The question considered here is which of 14 crystals of space group P-43m reaches a longitudinal speed of sound of 4.248 km/s to within 0.200 km/s. Calculations in SevenNet with SevenNet-l3i5 address it, candidate by candidate. The volume per atom of each candidate is known from earlier calculations and is listed in the following table.

| candidate | volume per atom (Å³) |
|---|---|
| CaZn3O4 | 13.601 |
| In4As3P | 28.847 |
| V4Co4Si3Ge | 13.620 |
| Sc3GaN4 | 13.959 |
| Si4Ge3C | 18.729 |
| Pt4Si5Ge3 | 16.785 |
| Al4P3N | 17.707 |
| Y4Ni3PtSb4 | 22.140 |
| Ti3SiC4 | 12.646 |
| FeCu3S4 | 19.203 |
| MnBe3Se4 | 19.672 |
| GaAl3N4 | 10.893 |
| TiAl3N4 | 11.194 |
| ZnCd3O4 | 15.825 |

The choice of candidates draws on earlier results for crystals of space group P-43m, which indicate that a larger volume per atom mostly goes together with a lower longitudinal speed of sound. For Si4Ge3C, the first crystal considered, the longitudinal speed of sound comes out as 5.908 km/s. The result is above the target, which points to a crystal with a larger volume per atom. For Y4Ni3PtSb4, with a volume per atom of 22.140 Å³, the value obtained is 4.373 km/s. This crystal is therefore the one that was sought, and the search ends after two runs.